The question was at which strain along [110] under uniaxial stress the density of BaSr2Sn3O9 (P4/mmm) comes to 6.601 g/cm³, within 0.004 g/cm³. We answered it with PBEsol calculations in VASP. The accessible settings are restricted to 0, +0.8, +1.6 and +2.4 %.

A first calculation at +0.8 % yielded 6.577 g/cm³. So far the result is too low. It is known that stretching a crystal usually lowers its density. The search therefore moves to 0 %. There the value is 6.604 g/cm³.

The run at 0 % gave 6.604 g/cm³, which meets the target of 6.601 g/cm³. The search took two runs. An interpolation between the runs places the exact value of 6.601 g/cm³ at about +0.089 %.